For Si7Sn (P3m1) I wanted the biaxial strain in the (0001) plane at which the density reaches 2.966 g/cm³, within 0.010 g/cm³. I searched for it with PBEsol calculations in VASP. The available settings are -2, -1, 0, +1 and +2 %. No runs are possible between or beyond these values.

The first run, at -1 %, gave 3.082 g/cm³.

The value so far is too high. Since stretching a crystal usually lowers its density, I moved to +1 %, which gave 2.984 g/cm³.

That moved toward the target without reaching it. I continued to +2 % and got 2.935 g/cm³.

No setting met the tolerance. The target of 2.966 g/cm³ lies between the results for +1 % and +2 %, which are neighbouring settings, but neither result is close enough. The closer of the two is +1 %, at 2.984 g/cm³. A straight line between the two results reaches the target at about +1.4 %.